Goal: pick, from 11 crystals that contain indium, a crystal with a mean nearest-neighbour distance of 2.18 Å within 0.03 Å. The mean nearest-neighbour distance comes from r2SCAN runs in VASP 6.6.1, one candidate at a time. The table below lists the known mean atomic mass of each candidate.

```
candidate          mean atomic mass (u)
Ba2InOsO6 (Fm-3m)                    68
In2SbP (P-4m2)                       96
In4Sb2AsP (Pc)                      101
Y2AlIn3N6 (Amm2)                     53
In4SbAsP2 (R3m)                      90
In2Au2PdSb (R3m)                    142
In2CdTe4 (I-42m)                    122
AlInSe2 (Pmmn)                       75
Al2In4SbN5 (Cm)                      59
GaIn3Sb4 (Pm-3m)                    113
In3P2N (I-4m2)                       70
```

Within crystals that contain indium, a higher mean atomic mass mostly means a larger mean nearest-neighbour distance, as earlier results show. This trend steers the selection.

Starting with AlInSe2, we obtain 2.61 Å. The result exceeds the target. We move to a lower mean atomic mass and take Y2AlIn3N6 (53 u), which yields 2.19 Å. That result matches the target within the tolerance, and this crystal is the one the search looks for.